## Finding the share of Co replaced by Ir that gives Co9CuAg2 (Pm) a chosen net spin moment per atom

I tried to determine the share of Co replaced by Ir at which Co9CuAg2 (Pm) reaches a net spin moment per atom of 1.17 μB, allowing a deviation of 0.04 μB. All runs were done with PBEsol in VASP. My calculations are limited to the settings 0, 11.1, 66.7 and 77.8 %.

My first run, at 66.7 %, gave 0.41 μB. The first result was too low. To see which direction would bring it up, I also calculated at 77.8 % and got 0.34 μB. The last step went the wrong way, so I went to 0 % on the other side. This gave 1.19 μB. Because this result is within the tolerance of the target, I did not need any further runs.